Which of the films with (110) faces that contain oxygen has the wanted minimum direct gap

Among 12 films with (110) faces that contain oxygen, which one has a minimum direct gap of 1.39 eV, within 0.10 eV? To answer this, we calculate the minimum direct gap with PBEsol in VASP, one candidate after another. Earlier calculations give the mean nearest-neighbour distance for every candidate. The following table lists them.

| candidate | crystal structure | film | mean nearest-neighbour distance (Å) |
|---|---|---|---|
| BiVO4(110) | I4_1/amd | 7.7 Å | 1.817 |
| NaAgO(110) | I4/mmm | 19.9 Å | 2.136 |
| ZrO2(110) | I4_1/amd | 7.1 Å | 1.995 |
| BaO2(110) | I4/mmm | 16.0 Å | 1.865 |
| Li2GeO3(110) | Cmc2_1 | 9.5 Å | 1.783 |
| ZnO(110) | zinc blende | 6.4 Å | 1.903 |
| Mg4ZnO5(110) | I4/m | 14.2 Å | 2.042 |
| ZrSiO4(110) | I4_1/amd | 9.4 Å | 1.721 |
| LaTaO4(110) | C2/m | 7.7 Å | 1.975 |
| Cd2As2SO6(110) | – | 11 Å, S at the surface | 1.835 |
| LiInO2(110) | I4_1/amd | 7.7 Å | 2.039 |
| NaSbO2(110) | C2/c | 9.2 Å | 2.062 |

For films with (110) faces that contain oxygen, earlier results indicate that the mean nearest-neighbour distance and the minimum direct gap tend to move in opposite directions. This informs which candidate to try. The starting candidate is ZrO2(110). The value obtained is 3.25 eV. Too high. We move to a larger mean nearest-neighbour distance and select NaSbO2(110), with 2.062 Å. There the value is 1.73 eV. The value is too high. A larger mean nearest-neighbour distance is called for, so NaAgO(110) comes next (2.136 Å). The result is 1.43 eV. With this result the target is met. The search ends here.